The question addressed here is which of 12 crystals that contain oxygen has a maximum zone-centre phonon frequency without LO shift of 1096.9 cm⁻¹, within 20.0 cm⁻¹. The maximum zone-centre phonon frequency without LO shift is calculated with SevenNet-l3i5 in SevenNet for one candidate at a time.

The mean nearest-neighbour distance of each candidate, known from earlier calculations, is listed in the following table.

```
candidate	structure	mean nearest-neighbour distance (Å)
ScIn3O6	Cm	2.094
TiSn2N2O	I4/mmm	2.168
YTi2Al3O9	Cmmm	1.894
Hf2SiGeO8	I-4	1.798
Fe2BiSbO6	R3	2.019
ZnO	P6_3mc	2.004
SrSc2ZrO6	I-42m	2.148
HfNb3Se5O3	Pmm2	2.241
SnSiO4	Pmma	1.718
MgCd2Cu2HgO6	Cm	2.068
KScIrO4	I4mm	2.019
Sc2RuBiO6	R3	2.090
```

Among crystals that contain oxygen, a larger mean nearest-neighbour distance has mostly gone together with a lower maximum zone-centre phonon frequency without LO shift in earlier results, which provides a guide for the search. Starting with ScIn3O6, the calculation gives a maximum zone-centre phonon frequency without LO shift of 616.0 cm⁻¹. Since this is too low, a crystal with a smaller mean nearest-neighbour distance is taken next: SnSiO4, with a mean nearest-neighbour distance of 1.718 Å, which gives 1097.1 cm⁻¹. The search therefore ends with this crystal, which matches the target of 1096.9 cm⁻¹ after two runs.